## Screening crystals of the WC type for a target maximum zone-centre phonon frequency without LO shift

This search covers 13 crystals of the WC type. The target maximum zone-centre phonon frequency without LO shift is 413.01 cm⁻¹, with a tolerance of 20.00 cm⁻¹. One candidate at a time is calculated with PBEsol, using VASP. For each candidate, earlier calculations provide the bulk modulus. The table collects these values.

\begin{tabular}{lr}
\hline
candidate & bulk modulus (GPa) \\
\hline
TiSe & 129 \\
HfS & 168 \\
ZrSe & 131 \\
WB & 307 \\
YTe & 66 \\
ZrHf & 107 \\
PbTe & 39 \\
HfSe & 142 \\
AlCu & 122 \\
VSe & 152 \\
WP & 259 \\
AuRu & 246 \\
NbN & 339 \\
\hline
\end{tabular}

We use a rule from earlier results for crystals of the WC type. In these crystals, the maximum zone-centre phonon frequency without LO shift mostly rises with the bulk modulus. So a higher bulk modulus points to a higher maximum zone-centre phonon frequency without LO shift.

The first crystal tried is ZrSe. The result is 240.43 cm⁻¹.

The value is too low. We therefore choose a crystal with a higher bulk modulus. That crystal is AuRu, with 246 GPa. It gives 210.27 cm⁻¹.

Against the rule of thumb, AuRu moved the value away from the target. The bulk modulus is therefore not the only thing that matters. The search proceeds. Since the result is too low, the next candidate has a higher bulk modulus. It is NbN, whose bulk modulus is 339 GPa. The calculation gives 547.71 cm⁻¹.

A straight line through the last two results puts the target at a bulk modulus of about 302 GPa. Among the remaining candidates, WB comes nearest, at 307 GPa. It gives 627.47 cm⁻¹.

The value for WB went away from the target. This contradicts the rule of thumb. The bulk modulus is only part of the picture. The search goes on from here. Since the result is too high, the next candidate has a lower bulk modulus. It is WP, whose bulk modulus is 259 GPa. The calculation gives 405.51 cm⁻¹.

This crystal meets the target within the tolerance. No further candidates are needed.